**Tuning the density of states near the Fermi level of Zr6FeTe2 (P-62m) by biaxial strain in the (0001) plane**

The aim is to find the biaxial strain in the (0001) plane at which Zr6FeTe2 (P-62m) has a density of states near the Fermi level of 0.96 states/eV per atom to within 0.02 states/eV per atom. Each run is a PBEsol calculation in VASP. The calculations start from structures that had already been relaxed with PBE. The accessible settings are limited to -3, -1.5, 0, +1.5 and +3 %.

The first run, at 0 %, gives 0.83 states/eV per atom.

This is too low, and one run does not show which way to go. A second run at +3 % gives 0.73 states/eV per atom.

The last two runs, joined by a straight line, point to about -3.9 %. At -3 %, the nearest setting available, the result is 1.06 states/eV per atom.

A linear estimate from the last two points gives about -1.2 %. The closest setting available, -1.5 %, gives 0.96 states/eV per atom.

The tolerance is met, and the search concludes.